Runs with PBE in Elk are used to find the pressure that brings the band gap of Mg2TeS (P4/mmm) to 1.09 eV, within 0.01 eV. Relaxation of the structures was done separately, with r2SCAN. Calculations are available only at 0, 2, 4 and 8 GPa.

Starting at 0 GPa, the value is 0.99 eV. Too low at the end of the range: the first run leaves only one side to search. Running 4 GPa next gives 1.04 eV. The last two runs, joined by a straight line, point to about 8.0 GPa. At 8 GPa, the nearest available setting, the value is 1.09 eV. That lies close enough to the target of 1.09 eV, and the search stops here.